Using LDA in Quantum ESPRESSO, we calculate the minimum direct gap of one candidate at a time, looking among 10 crystals of three elements for one that gives 0.805 eV within 0.090 eV. Before these calculations, the crystal structures had been relaxed with a different method, PBEsol.

Each candidate's mean atomic mass is known in advance and appears in the table.

| candidate | structure | mean atomic mass (u) |
|---|---|---|
| Si2GeN4 | R3m | 26.4 |
| HfTiO4 | R-3m | 48.4 |
| HfTiO4 | P2_12_12 | 48.4 |
| AlIn3N4 | Pmm2 | 53.4 |
| AlIn4N5 | I4/mmm | 55.6 |
| CaLiN | Pnma | 20.3 |
| SrZnF4 | P4/mmm | 38.2 |
| LiSbSe2 | P3m1 | 71.7 |
| Cu3SbS3 | R3c | 58.4 |
| AuReO4 | I4_1/a | 74.5 |

When we look at earlier results for crystals of three elements, a higher mean atomic mass tends to go with a smaller minimum direct gap. That gives us a sensible way to choose.

We start with CaLiN. The calculation gives 1.544 eV. We are above the target, so we go to SrZnF4, whose mean atomic mass of 38.2 u is higher. This gives 4.015 eV. For SrZnF4 the value went the wrong way, which the rule of thumb did not predict. This shows the mean atomic mass is only part of the story, and the search continues. To bring the value down toward the target, we try AuReO4, with a higher mean atomic mass of 74.5 u. The result is 0.812 eV. This crystal matches the target closely enough, and the search is complete.